Question: at which pressure does the mean nearest-neighbour distance of In8WSe6S (P3m1) reach 2.6724 Å, within 0.0010 Å? Calculations with rVV10 in the unnamed plane-wave code are used to find out. The available settings are 0, 0.5, 1 and 1.5 GPa, and no others can be run.

Beginning with 0 GPa, the value comes out at 2.6795 Å. Current value too high. As pressure usually brings the atoms closer together, 1 GPa is the setting to try now. It gives 2.6651 Å. Drawing a straight line through the two latest results points to roughly 0.49 GPa. At 0.5 GPa, the nearest setting, the value is 2.6723 Å. That is within the tolerance of the target, so the search stops here.